**Which of the films that contain calcium has the ionisation energy we are after?**

This example shows how to search 11 films that contain calcium for an ionisation energy of 5.25 eV, to within 0.10 eV, by calculating the ionisation energy of one candidate at a time with PBEsol in VASP 6.6.1. From earlier calculations we already know the band gap of each candidate:

```
candidate	crystal structure	film	band gap (eV)
Ca3Br2F4(111)	–	9 Å, Br at the surface	4.332
CaHgF4(010)	Cmmm	11.1 Å	1.840
SrCaO4(100)	I422	12.1 Å	2.375
Ca2Ge3O8(110)	C2/m	15.4 Å	3.001
CaZnCdSb2(11-20)	P3m1	4.5 Å	1.329
CaHgI2F2(11-20)	R-3m	5.9 Å	2.170
CaAgSb(010)	Pnma	4.6 Å	0.516
CaSe(001)	rock salt	11.8 Å	2.052
SrCa3O4(11-20)	R-3m	8.6 Å	1.994
CaMgTe2(11-20)	P3m1	7.1 Å	2.438
Ca4SbPO(100)	I4mm	9.1 Å	0.314
```

Among films that contain calcium, a larger band gap has mostly gone with a higher ionisation energy in earlier results, and this helps us decide what to try next. We start with CaAgSb(010), whose ionisation energy comes out as 3.98 eV. Since the value is too low, we look for a larger band gap. CaZnCdSb2(11-20) has 1.329 eV, and its result is 4.70 eV. Fitting a straight line to the last two results, we expect the target near a band gap of 1.950 eV. We try SrCa3O4(11-20), the nearest remaining candidate at 1.994 eV, and get 3.40 eV. With SrCa3O4(11-20), we have moved away from the target despite the rule of thumb. The band gap alone does not decide the result, and we carry on searching. Since the value is too low, we look for a larger band gap. Ca2Ge3O8(110) has 3.001 eV, and its result is 6.66 eV. A straight line through the last two results puts the target at a band gap of about 2.565 eV. Of the crystals left, CaMgTe2(11-20) comes nearest, with 2.438 eV, and it gives 5.29 eV. This is close enough, so this crystal is our answer after five runs.